Finding the pressure that gives La2YTaO7 (Cmmm) a desired volume per atom

At which pressure does the volume per atom of La2YTaO7 (Cmmm) come to 14.560 Å³, within 0.050 Å³? We settle this by calculations with PET-OMat-S in UPET. Calculations are available only at the following settings: 0, 2.5, 5, 7.5 and 10 GPa.

The search opens with a run at 0 GPa, which gives 14.972 Å³.

The value so far is too high. Since pressure lowers the volume per atom, the next setting to try is 2.5 GPa, which gives 14.686 Å³.

The last step went the right way but not far enough, so we go on to 5 GPa, which gives 14.423 Å³.

No available setting reaches the target of 14.560 Å³ within the tolerance. The neighbouring settings 2.5 GPa and 5 GPa give results on either side of the target, but both fall outside it. The closest is 2.5 GPa, with 14.686 Å³. A straight line between the two results would reach the target at about 3.7 GPa.